Protocol: finding a chosen band gap within a set of crystals that contain beryllium

This experiment searches 8 crystals that contain beryllium for a band gap of 10.3 eV, allowing 0.2 eV either way. Each candidate is calculated separately with HISS, using the unnamed plane-wave code. Structural relaxation was not part of these runs. It had been done before, with r2SCAN. The table gives the known mean atomic mass of all candidates.

```json
[
  {"candidate": "BeAl2SiAs4 (I-42m)", "mean atomic mass (u)": 48.8},
  {"candidate": "BeAl2SiP4 (I-42m)", "mean atomic mass (u)": 26.9},
  {"candidate": "BeCuS2 (P-4m2)", "mean atomic mass (u)": 34.2},
  {"candidate": "BeGeAs2 (I-42d)", "mean atomic mass (u)": 57.9},
  {"candidate": "BeSe (zinc blende)", "mean atomic mass (u)": 44.0},
  {"candidate": "BeS (zinc blende)", "mean atomic mass (u)": 20.5},
  {"candidate": "BeO (P4_2/mnm)", "mean atomic mass (u)": 12.5},
  {"candidate": "BeAl2SiN4 (I-42m)", "mean atomic mass (u)": 18.4}
]
```

Among crystals that contain beryllium, a higher mean atomic mass has mostly gone together with a smaller band gap in earlier results. The search uses this as a guide.

BeSe is calculated first, and its band gap is 3.9 eV. The value is too low. We move to a lower mean atomic mass and take BeO (12.5 u), which gives 10.3 eV. That is within the tolerance, so this is the crystal the search was meant to find.